# A search over crystals of four elements for a given Young's modulus

The question here is which of 9 crystals of four elements has a Young's modulus of 389 GPa, within 10 GPa. The Young's modulus is calculated with PET-MAD-S 1.6 in UPET 0.3.1, one candidate at a time. We already have the mean nearest-neighbour distance of each candidate from earlier calculations. I have listed them here:

\begin{tabular}{lrr}
\hline
candidate & structure & mean nearest-neighbour distance (Å) \\
\hline
Si3GeSn2N8 & Pm & 1.801 \\
Hf2NbCN2 & Immm & 2.239 \\
ZnCd3Te3Se & R3m & 2.691 \\
Cd2Sn2AsP3 & C2 & 2.551 \\
In2Ag2Te3Se & Pm & 2.699 \\
Ga3In2As4N & R3m & 2.344 \\
Ga2CuSbS2 & I-4m2 & 2.387 \\
TiTaNbC3 & I4mm & 2.183 \\
Zn3Be2Te4Se & Imm2 & 2.505 \\
\hline
\end{tabular}

In earlier results for crystals of four elements, the ones with a larger mean nearest-neighbour distance were mostly the ones whose Young's modulus was lower, and that guided the order of the search. The first candidate was ZnCd3Te3Se, with a Young's modulus of 38 GPa. That is too low, so the next candidate has a smaller mean nearest-neighbour distance: TiTaNbC3, with 2.183 Å. It gave 418 GPa. A linear estimate from the last two results points to a mean nearest-neighbour distance of about 2.222 Å. I took Hf2NbCN2, the nearest of those left with 2.239 Å, and got 348 GPa. To answer your question: we did not find a match. The rule guiding the search, together with what we have computed, puts the mean nearest-neighbour distance of the wanted crystal somewhere from 2.183 Å to 2.239 Å. None of the candidates we have not yet tried lies in that window. The nearest result was that of TiTaNbC3, with 418 GPa.